At which pressure the volume per atom of PtIrRuMo3 (Amm2) comes to 14.361 Å³, within 0.030 Å³, is settled here by calculations with r2SCAN in VASP 6.6.1. Within this work, runs are possible at 0, 4, 8, 12 and 16 GPa and at no other settings.

The first run, at 0 GPa, gives 14.871 Å³. It is known that pressure lowers the volume per atom. With the present value too high, the next run therefore uses 8 GPa, which yields 14.505 Å³. From a straight line through the last two points, about 11.1 GPa should reach the target. Running at the nearest setting, 12 GPa, gives 14.340 Å³. With this value inside the tolerance, the search is complete after three runs.